Picking out one of the crystals that contain rhenium by its density of states near the Fermi level

The task here is to pick out, from 9 crystals that contain rhenium, one with a density of states near the Fermi level of 0.505 states/eV per atom to within 0.020 states/eV per atom. The density of states near the Fermi level is calculated one crystal after another, using r2SCAN+rVV10 in VASP 6.6.1. The crystal structures were relaxed with r2SCAN beforehand. The candidates, with their mean atomic mass, which is known already:

```json
[
  {"candidate": "GaAgRe2", "structure": "P4/mmm", "mean atomic mass (u)": 138},
  {"candidate": "ZnReN2", "structure": "P6_3/mmc", "mean atomic mass (u)": 70},
  {"candidate": "ReB2", "structure": "P6_3/mmc", "mean atomic mass (u)": 69},
  {"candidate": "MgReN2", "structure": "P6_3/mmc", "mean atomic mass (u)": 60},
  {"candidate": "RuRe2B2", "structure": "P4/mbm", "mean atomic mass (u)": 99},
  {"candidate": "BeReN2", "structure": "P6_3/mmc", "mean atomic mass (u)": 56},
  {"candidate": "FeRe2B2", "structure": "P4/mbm", "mean atomic mass (u)": 90},
  {"candidate": "OsRe2B2", "structure": "P4/mbm", "mean atomic mass (u)": 117},
  {"candidate": "ZnAgRe2", "structure": "P4/mmm", "mean atomic mass (u)": 136}
]
```

The choice leans on earlier results for crystals that contain rhenium, where a higher mean atomic mass has mostly meant a higher density of states near the Fermi level.

First candidate: MgReN2. Its density of states near the Fermi level comes out at 0.723 states/eV per atom. The result is above the target, so the next candidate should have a lower mean atomic mass. BeReN2 has 56 u and comes out at 0.517 states/eV per atom. That matches the target of 0.505 states/eV per atom, and the search is done after two runs.